The question here is at which biaxial strain in the (001) plane the mean nearest-neighbour distance of Si2Ge (Cm) reaches 2.3647 Å, within 0.0010 Å. I answered it with PBEsol calculations in GPAW. Runs are possible only at the following settings: -0.75, 0, +0.75 and +1.5 %.

I started at +1.5 %. This gives 2.3855 Å. So far the result is too high. Since stretching a crystal usually moves its atoms apart, the next setting should be 0 %. The run with 0 % gives 2.3720 Å.

A linear estimate from the last two runs puts the target near −0.81 %. The closest setting I can use is −0.75 %. The result there is 2.3646 Å. This is within the tolerance. The search is complete.